Here the question is which of 16 crystals that contain copper gives a volume per atom of 32.7 Å³. A deviation of 0.7 Å³ is allowed. The volume per atom is calculated candidate by candidate, using AM05 in SIESTA 5.4.2.

No calculation is needed for the mean atomic mass. It is known for every candidate, as listed.

```
candidate	structure	mean atomic mass (u)
Cu3SbS4	I-42m	55.08
Ba2CuClO2	R-3m	67.61
AlGaCu2O4	P-3m1	35.97
CaCuP	P6_3/mmc	44.87
Ni2CuSn	Heusler	74.91
Cs2CuSbF6	P4/mmm	56.51
AlCu	CsCl type	45.26
Cu2ZnSnS4	P-42m	54.93
Cu3N	ReO3 type	51.16
Al2Cu2Pt	R3m	75.23
CuBiTe2	R3m	131.93
CaCuAs	P6_3/mmc	59.52
CoNiCu	C2	60.39
CuScO2	R-3m	35.12
TiCu2HgTe4	I-42m	110.74
Cu2S	antifluorite	53.05
```

Earlier results cover crystals that contain copper. In them, the volume per atom is mostly larger where the mean atomic mass is higher. This helps decide which candidate to try.

1. First comes CaCuP. Its result is 18.1 Å³.
2. That is too low. So the next crystal should have a higher mean atomic mass. The choice is TiCu2HgTe4, with a mean atomic mass of 110.74 u. It gives 28.9 Å³.
3. This lies below the target. A higher mean atomic mass should help. CuBiTe2 is taken next, with a mean atomic mass of 131.93 u. The result is 32.8 Å³.

This is the crystal we were looking for.